Which of 9 crystals that contain carbon has a bulk modulus of 159 GPa, within 8 GPa? This is answered by calculating the bulk modulus of one candidate at a time, with PET-OMat-S in UPET. For each candidate, the formation energy is already known from previous calculations. These values are listed below.

```json
[
  {"candidate": "Ta2Nb3V2C7", "structure": "R3m", "formation energy (eV/atom)": -0.52},
  {"candidate": "Mg2Co3Ni3C2", "structure": "P-4m2", "formation energy (eV/atom)": -0.12},
  {"candidate": "Ta5Nb3C2N2", "structure": "Pm", "formation energy (eV/atom)": -0.72},
  {"candidate": "Si5GeSnC3", "structure": "Cm", "formation energy (eV/atom)": 0.26},
  {"candidate": "Si4GeSn3C8", "structure": "R3m", "formation energy (eV/atom)": 0.33},
  {"candidate": "Si7GeC6", "structure": "Imm2", "formation energy (eV/atom)": -0.07},
  {"candidate": "HfSiC2", "structure": "P-4m2", "formation energy (eV/atom)": -0.02},
  {"candidate": "GePb3C2", "structure": "Pm", "formation energy (eV/atom)": 1.15},
  {"candidate": "Ta3VC4", "structure": "C2/m", "formation energy (eV/atom)": -0.58}
]
```

Within crystals that contain carbon, previous results show an opposite trend between the two properties: as the formation energy increases, the bulk modulus mostly decreases. The next candidate is chosen with this in mind. The search begins with GePb3C2, which gives 57 GPa. The last result is too low, so a crystal with a lower formation energy is next: Si4GeSn3C8, whose formation energy is 0.33 eV/atom. It gives 162 GPa. This is the crystal that was looked for, found after two runs.